The share of Bi replaced by Sb is sought at which CuBiS2 (Pnma) has a volume per atom of 20.0 Å³ within 0.1 Å³. Each run is a PET-OMAD-S calculation in UPET 0.3.1. Settings other than 0, 25, 50, 75 and 100 % are not available.

At 0 %, the first result is 21.2 Å³. Since the first run, at an extreme setting, came out too high, only the settings on one side remain. Setting 25 % follows and gives 20.9 Å³. By a straight line through the last two results, the target lies at about 100 %. Run at the nearest setting, 100 %: 20.0 Å³. This meets the target within the tolerance, and no further runs are needed.